The question is at which biaxial strain in the (001) plane the density of AlGaInP3 (Imm2) reaches 3.56 g/cm³, within 0.01 g/cm³. This can be answered with calculations using GFN1-xTB in tblite. The set of settings is fixed at 0, +1, +2 and +3 %, and runs outside that set are not possible.

Starting at +1 %, the calculation gives 3.61 g/cm³. So far the result is too high, and because stretching a crystal usually lowers its density, the search moves to +3 %. That run gives 3.56 g/cm³. That falls within the tolerance around the target, which ends the search.